# Strain along [001] under uniaxial stress as a handle on the transverse strain of ZrPt3Se8 (C2/m)

Let's find, for ZrPt3Se8 (C2/m), the strain along [001] under uniaxial stress at which the transverse strain is 1.22 %, allowing 0.10 % either way. The calculations are done with PBE+D3(BJ) in VASP. Before guessing, remember that the setting can only be -3, -1.5, +1.5 and +3 %, because those are the runs we are able to do.

At -1.5 %, the first calculation comes out at 0.63 %. We are too low at this point. The physics helps here: a crystal that is stretched in one direction usually shrinks across it. So we move to -3 %, and that gives 1.27 %.

Close enough to 1.22 %, and the search ends after two runs. Between the runs, an interpolation puts exactly 1.22 % at about -2.88 %.